We look for the crystal among 10 crystals of space group P3m1 whose minimum optical phonon frequency is 18 cm⁻¹, within 4 cm⁻¹, and calculate the minimum optical phonon frequency of one candidate at a time with PBE in VASP 6.6.1. Earlier calculations supply the bulk modulus for all candidates, and the table below lists them.

```
candidate  bulk modulus (GPa)
TiHgN2                  125.5
MgCd2SeS2                50.7
Hg4Te2SeS                38.1
Al3SbP2                  67.5
Si4SnC5                 187.7
Si3C                    107.8
MgBe3O4                 171.5
HgCdTe2                  34.5
Ga2InP3                  69.0
Mg2PBr                   47.2
```

The search draws on a trend among crystals of space group P3m1: in earlier results, those with a higher bulk modulus mostly show a higher minimum optical phonon frequency. The first candidate is MgBe3O4, and its minimum optical phonon frequency is 130 cm⁻¹. Too high, so we pick a crystal with a lower bulk modulus. The choice is HgCdTe2, at 34.5 GPa, which gives 22 cm⁻¹. The search therefore ends with this crystal, after two runs.